This search targets a density of 14.372 g/cm³ (within 0.040 g/cm³) for Pt2Si (I4/mmm) by varying the biaxial strain in the (110) plane. All runs use PBEsol in VASP 6.6.1. The settings available to me were 0, +1.2, +2.4 and +3.6 %, and I have no results in between.

At 0 %, the first calculation yields 15.126 g/cm³. At this point my result was too high. It is known that stretching a crystal usually lowers its density, so the next setting I chose was +1.2 %, and it yielded 14.872 g/cm³. A linear estimate from the last two points gives about +3.6 %. I therefore run at +3.6 %, the nearest available setting, and get 14.361 g/cm³. This is close enough to 14.372 g/cm³ to meet the tolerance, and I stopped there.